Using PBE in VASP, the volume per atom is calculated candidate by candidate until one of the 11 crystals with the wurtzite structure comes within 1.0 Å³ of 11.7 Å³. The mean atomic mass is already known for every candidate and is listed below.

| candidate | mean atomic mass (u) |
|---|---|
| CuO | 39.8 |
| CdI | 119.7 |
| NbAs | 83.9 |
| ZrC | 51.6 |
| BBi | 109.9 |
| PtSe | 137.0 |
| BiAs | 142.0 |
| AlO | 21.5 |
| CoO | 37.5 |
| SiPb | 117.6 |
| AgI | 117.4 |

Among crystals with the wurtzite structure, a higher mean atomic mass has mostly gone with a larger volume per atom in earlier results, and the search uses this as a guide. The first candidate is SiPb, and its volume per atom comes out as 30.9 Å³. That is too high, so a crystal with a lower mean atomic mass comes next: CoO, with 37.5 u. It gives 12.3 Å³. That makes it the crystal sought, and the search stops after two runs.